At which biaxial strain in the (0001) plane does the volume per atom of MoTe2 (P6_3/mmc) reach 25.3 Å³, within 0.1 Å³? Calculations with LDA in CP2K 2026.2 answer this. We can run the calculation at 0, +1.5, +3 and +4.5 % only.

We begin at 0 % and get 24.8 Å³. So far the value is too low. Since stretching a crystal usually gives it more volume, we move to +1.5 %. The result is 25.3 Å³. This meets the target 25.3 Å³. No further runs are needed.